# Which share of Cd replaced by Mg sets the band gap of CdS (zinc blende) to a given value

Target: band gap of CdS (zinc blende) equal to 3.6 eV within 0.1 eV, varying share of Cd replaced by Mg. Method HSE06, code unnamed. The setting can only take the values 0, 25, 50, 75 and 100 %.

A first run at 0 % yields 2.1 eV. Result of the first run is too low, and it was taken at the outermost setting. The search therefore continues on the only side left, with 50 %, giving 3.1 eV. A straight line through the last two runs hits the target at about 75 %. The nearest available setting is 75 %, which gives 3.8 eV. The target of 3.6 eV falls between the results for 50 % and 75 %, which are adjacent settings, and both miss it by more than the tolerance. Best available: 75 %, giving 3.8 eV. A straight line between the two reaches the target near 68 %.